Among 15 crystals that contain gallium, we want one whose band gap comes to 0.964 eV, within 0.080 eV. Calculations run one candidate at a time with r2SCAN in VASP.

The following table gives the known mean atomic mass of each candidate.

| candidate | structure | mean atomic mass (u) |
|---|---|---|
| KGaSO | Pmm2 | 39.22 |
| AlGa3In2P6 | P3m1 | 54.30 |
| Sc3AlGa4As8 | Pm | 65.01 |
| GaB5Sb6 | Cm | 71.19 |
| Ga6SbAsP4 | C222 | 61.58 |
| Y2AlGaO6 | R3 | 37.05 |
| GaSbO4 | C2/m | 42.58 |
| ZnGa2Se4 | I-4 | 74.39 |
| AlGaInSb3 | I4mm | 96.13 |
| AlGaIn6N8 | P3m1 | 56.11 |
| GaIn2Se3 | Immm | 89.38 |
| Y3GaP4 | Pm-3m | 57.54 |
| Nb3Ga | Pm-3n | 87.11 |
| Ga2SbAs3 | P3m1 | 81.00 |
| GaIn2B2P5 | R3m | 47.59 |

Past results for crystals that contain gallium point the way: a higher mean atomic mass has mostly come with a smaller band gap, and the choice follows from that. To start, we calculate AlGa3In2P6 and get 1.161 eV. The value lies above the target, and Y3GaP4, whose mean atomic mass of 57.54 u is higher, is tried next. The result is 0.000 eV. That is too low, so a crystal with a lower mean atomic mass is next: AlGaIn6N8, whose mean atomic mass is 56.11 u. It gives 0.685 eV. We are closing this search with no hit. Judging by the results so far and the rule we searched by, the mean atomic mass of the wanted crystal should lie between 54.30 u and 56.11 u. None of the untried candidates has a mean atomic mass in that interval. The closest was AlGa3In2P6, with 1.161 eV.